The pressure is varied until the density of states near the Fermi level of TaAgRu2 (Heusler) equals 1.253 states/eV per atom to within 0.007 states/eV per atom. Each run is a calculation with LDA+SOC in FLEUR. The crystal structures used in these calculations had previously been relaxed with PBEsol. The set of admissible settings is restricted to 0, 5, 10, 15 and 20 GPa.

The first run, at 0 GPa, gives 1.292 states/eV per atom. With the first run placed at the limit of the range and its value above the target, the choice of direction is fixed. The workflow proceeds to 5 GPa, for which the result is 1.256 states/eV per atom. As this lies within the tolerance, the search terminates here.